### Adjusting pressure to reach a target density in YTaO4 (P-4m2)

Calculations with PBE in GPAW are used to find at which pressure the density of YTaO4 (P-4m2) equals 8.466 g/cm³, within 0.030 g/cm³. Calculations are available only at 0, 4, 8, 12 and 16 GPa.

The search begins at 0 GPa, which gives 7.952 g/cm³. The value found up to this point is too low. Pressure raises the density, so the search moves to 8 GPa, where the result is 8.302 g/cm³. A straight line through the last two runs reaches the target at about 11.7 GPa. The nearest available setting is 12 GPa, which gives 8.457 g/cm³. The result is within the tolerance, and with that the search is complete after three runs.